To locate the share of Ba replaced by Sr that brings the volume per atom of BaO2 (I4/mmm) to 15.38 Å³ (tolerance 0.10 Å³), we carried out a series of r2SCAN calculations with the unnamed plane-wave code. Calculations are available only at the following settings: 0, 25, 50, 75 and 100 %.

The first setting, 25 %, gives a value of 15.97 Å³.
This is too high, and since the direction of change is not yet known, a second run was made at 0 %. It gives 16.59 Å³.
The straight line through the last two points meets the target at roughly 49 %. We therefore ran 50 %, the nearest available setting, and obtained 15.37 Å³.
With the target of 15.38 Å³ reproduced within the tolerance, the search is complete.

The following table gathers the runs described above, arranged in the order in which they were made.

| share replaced (%) | volume per atom (Å³) |
|---|---|
| 25 | 15.97 |
| 0 | 16.59 |
| 50 | 15.37 |